Here the goal is a formation energy of -1.9437 eV/atom, to within 0.0500 eV/atom, among 14 crystals of space group R3m. I did the calculations one by one with PBEsol in SIESTA 5.4.2.

The table below lists the volume per atom of every candidate, as known from earlier calculations.

| candidate | volume per atom (Å³) |
|---|---|
| Ge5Te4Se | 29.849 |
| Ge4PbTe2Se3 | 25.519 |
| ZnCdO2 | 13.926 |
| Ga3B2As5 | 19.241 |
| MgGeN2 | 12.245 |
| Ni2SeS | 14.464 |
| Cd2SnPb2Se5 | 25.824 |
| Cd2BiCl | 33.796 |
| CoPdSeO | 13.786 |
| Ga2O3 | 10.450 |
| In3B2As5 | 22.405 |
| HfTa2NbC4 | 11.312 |
| GaInBiSb | 33.761 |
| Al3B2As5 | 19.313 |

Earlier results for crystals of space group R3m suggest that the formation energy is mostly higher when the volume per atom is larger. That guided my choice.

I started with Cd2BiCl, which gives -0.1484 eV/atom. This is too high, so a crystal with a smaller volume per atom is next: Ga2O3, with 10.450 Å³. It gives -1.9604 eV/atom. This crystal is the one I was searching for.